### Screening crystals that contain strontium for a chosen value of Young's modulus

The question is which of 16 crystals that contain strontium has a Young's modulus of 20.7 GPa to within 5.0 GPa. The Young's modulus is obtained candidate by candidate from PET-OMat-S calculations in UPET. Each candidate has already had its mean nearest-neighbour distance calculated, and these earlier results are summarised below.

```
candidate         structure  mean nearest-neighbour distance (Å)
Sr2CdMoS6              I4/m                                2.558
NaSrInHg             P4/mmm                                3.380
Sr2PdPt3               R-3m                                2.945
Sr2NiOsO6            P4/mmm                                2.113
SrTi2Si2              P-3m1                                2.714
SrCaLi2H6            P4/mmm                                1.995
SrMn2O4              I4_1/a                                2.000
Sr3Ru2S7               C2/m                                2.520
Ba3SrPb4                 Cm                                3.413
SrTiO3     cubic perovskite                                2.135
SrMnPb2              I4/mmm                                3.087
Sr6SbPN2             P4/mmm                                2.779
SrRuO3     cubic perovskite                                2.149
Sr2FeSO6              Fm-3m                                1.952
SrCaAsCl               Pmmm                                2.919
SrNi2O3                Cmmm                                2.026
```

To decide which candidate to try, we rely on earlier results for crystals that contain strontium, in which those with a larger mean nearest-neighbour distance mostly have a lower Young's modulus.

Beginning with Sr2FeSO6, we find a Young's modulus of 163.1 GPa. That is too high, so the next candidate should have a larger mean nearest-neighbour distance: SrMnPb2, with 3.087 Å, which gives 33.5 GPa. The value is too high. A larger mean nearest-neighbour distance should help, so we take NaSrInHg, whose mean nearest-neighbour distance is 3.380 Å, and obtain 19.7 GPa. This crystal satisfies the target of 20.7 GPa, which ends the search.